The task: among 8 crystals of space group Pmc2_1 that contain oxygen, find a crystal with a band gap of 1.6 eV, within 0.1 eV. SIESTA with PBE calculates one candidate after another.

The following table collects the volume per atom of the candidates, as earlier calculations give it.

```json
[
  {"candidate": "TiVO4", "volume per atom (Å³)": 16.163},
  {"candidate": "Mg2AgBiO4", "volume per atom (Å³)": 14.022},
  {"candidate": "TaNbO5", "volume per atom (Å³)": 17.390},
  {"candidate": "Ca2AgBiO4", "volume per atom (Å³)": 15.024},
  {"candidate": "HfTiO4", "volume per atom (Å³)": 18.756},
  {"candidate": "ZrSiO4", "volume per atom (Å³)": 17.527},
  {"candidate": "ZrTiO4", "volume per atom (Å³)": 18.961},
  {"candidate": "Cd2AgBiO4", "volume per atom (Å³)": 16.866}
]
```

Earlier results for crystals of space group Pmc2_1 that contain oxygen show that those with a larger volume per atom mostly have a larger band gap, and this guides the choice of the next candidate.

Starting with TiVO4, we find a band gap of 0.0 eV.

The value falls short, so the search moves to a larger volume per atom. ZrSiO4, at 17.527 Å³, returns 4.4 eV.

A straight line through the last two results puts the target at a volume per atom of about 16.659 Å³. Among the crystals left, Cd2AgBiO4 comes nearest with 16.866 Å³, and it gives 0.9 eV.

A linear estimate gives a volume per atom of about 16.998 Å³. TaNbO5 comes nearest among the remaining candidates, with 17.390 Å³, and its result is 2.6 eV.

The results collected so far and the rule behind the search point to a volume per atom between 16.866 Å³ and 17.390 Å³. The untried candidates do not reach into this window, so the search closes without a find. Of the crystals computed, Cd2AgBiO4 comes closest, with 0.9 eV.